## Tuning the volume per atom of TlS (I4/mcm) by pressure

The pressure required for TlS (I4/mcm) to have a volume per atom of 22.41 Å³, within a tolerance of 0.30 Å³, is found through a series of PBEsol calculations in CP2K 2026.2. Calculations are available only at the settings 0, 2, 4 and 8 GPa.

The first run, at 0 GPa, gives 25.53 Å³. The value obtained so far is too high. Since pressure lowers the volume per atom, the next run uses 4 GPa, which gives 23.01 Å³.

The direction was correct but the change too small. A run further on, at 8 GPa, yields 21.40 Å³. No available setting meets the target within the tolerance. The target of 22.41 Å³ lies between the results for the neighbouring settings 4 GPa and 8 GPa, but neither result is close enough. The nearest is 4 GPa, with 23.01 Å³, and a linear interpolation between the two reaches the target at about 5.5 GPa.